We look for the biaxial strain in the (001) plane that brings the strain normal to the plane of ZrHf2CN2 (C2) to -1.197 %, within 0.200 %, using SevenNet-0 calculations in SevenNet. Each candidate setting must come from this list: -2.4, -1.2, +1.2 and +2.4 %.

Starting at -1.2 %, we get 1.157 %. The current value is too high. It is known that a crystal that is stretched in a plane usually gets thinner across it, so the search shifts to +2.4 % and finds -2.338 %. A linear estimate from the last two results points to about +1.2 %. We run the closest setting, +1.2 %, and get -1.174 %. The value falls inside the tolerance around the target, which ends the search after three runs.